Which of 9 crystals that contain silicon comes to a band gap of 1.410 eV, within 0.050 eV, was determined through successive PBEsol calculations in Elk, one candidate per run. The atomic positions and cell shapes had been optimized beforehand with HSE06.

The mean atomic mass of each candidate is already known and is listed in the following table.

| candidate | mean atomic mass (u) |
|---|---|
| MgSiAs2 (I-42d) | 51 |
| SiC (zinc blende) | 20 |
| GeSiC2 (P-4m2) | 31 |
| Mg2SiPbP4 (I-4) | 51 |
| Ca2SiGeO6 (Fm-3m) | 28 |
| CaSiO3 (cubic perovskite) | 23 |
| SiGe (P6_3mc) | 50 |
| Ga2SiS (I-42d) | 50 |
| MgSiP2 (I-42d) | 29 |

Earlier results for crystals that contain silicon show that those with a higher mean atomic mass mostly have a smaller band gap, and this trend guided the choice. The initial candidate, CaSiO3, has a calculated band gap of 3.962 eV. The value being too high, the search turns to MgSiAs2, which has a higher mean atomic mass (51 u). Its calculated value is 1.117 eV. As the value is below the target, SiGe is chosen next for its lower mean atomic mass of 50 u, and it gives 0.429 eV. Against the general tendency, SiGe lies further from the target, indicating that other factors besides the mean atomic mass play a part. As the value is below the target, GeSiC2 is chosen next for its lower mean atomic mass of 31 u, and it gives 1.376 eV. This crystal is therefore the one that was sought, and the search ended there.